To find the crystal among 16 crystals of four elements whose maximum zone-centre phonon frequency without LO shift is 426.0 cm⁻¹, within 20.0 cm⁻¹, the candidates were calculated one by one with the unnamed plane-wave code at the PBE+D3(BJ) level.

The bulk modulus of each candidate is already known from earlier calculations and is listed in the table below.

```json
[
  {"candidate": "BiSbN2F2", "structure": "C2/c", "bulk modulus (GPa)": 66.58},
  {"candidate": "ZrTi2SnTe8", "structure": "P2/m", "bulk modulus (GPa)": 35.76},
  {"candidate": "Zr4Te3Se3S2", "structure": "P3m1", "bulk modulus (GPa)": 37.66},
  {"candidate": "SrHgPBr", "structure": "Pmm2", "bulk modulus (GPa)": 24.41},
  {"candidate": "CdHgTeS", "structure": "P3m1", "bulk modulus (GPa)": 45.06},
  {"candidate": "ReWTeS3", "structure": "P3m1", "bulk modulus (GPa)": 62.04},
  {"candidate": "PtSnSe2S2", "structure": "Pm", "bulk modulus (GPa)": 45.44},
  {"candidate": "TiPtSe2S2", "structure": "P2/m", "bulk modulus (GPa)": 41.69},
  {"candidate": "Ba2NbAlO6", "structure": "Fm-3m", "bulk modulus (GPa)": 165.79},
  {"candidate": "NbW2MoS8", "structure": "Pmm2", "bulk modulus (GPa)": 62.62},
  {"candidate": "Ga3InTeSe3", "structure": "P3m1", "bulk modulus (GPa)": 28.34},
  {"candidate": "ZrPtSe2S2", "structure": "P-3m1", "bulk modulus (GPa)": 45.53},
  {"candidate": "ZrHfSnSe6", "structure": "P312", "bulk modulus (GPa)": 32.07},
  {"candidate": "Ti4BrN4Cl3", "structure": "Fmm2", "bulk modulus (GPa)": 46.19},
  {"candidate": "Ga2In2TeSe3", "structure": "P3m1", "bulk modulus (GPa)": 27.72},
  {"candidate": "TaWAs2Cl2", "structure": "P-6m2", "bulk modulus (GPa)": 58.60}
]
```

Among crystals of four elements, previous results suggest that when the bulk modulus is higher, the maximum zone-centre phonon frequency without LO shift is mostly higher too, so this relation was used to select candidates. Starting with Ba2NbAlO6, the maximum zone-centre phonon frequency without LO shift comes out as 751.2 cm⁻¹. The value is above the target, so the search moves to a candidate with a lower bulk modulus. This is BiSbN2F2, whose bulk modulus is 66.58 GPa, and it gives 659.4 cm⁻¹. Since the result is too high, I chose a crystal with a lower bulk modulus next, namely SrHgPBr (24.41 GPa), and it gives 330.0 cm⁻¹. A straight line through the last two results puts the target at a bulk modulus of about 36.70 GPa. Of the remaining candidates, ZrTi2SnTe8 comes closest with 35.76 GPa, and it gives 237.1 cm⁻¹. Against the rule of thumb, ZrTi2SnTe8 moved the result further from the target, which shows that the bulk modulus alone does not decide the outcome, and the search goes on. Since the result is too low, I chose a crystal with a higher bulk modulus next, namely NbW2MoS8 (62.62 GPa), and it gives 440.9 cm⁻¹. Since this result lies within the tolerance, this crystal is the one being looked for, and the search was complete after five runs.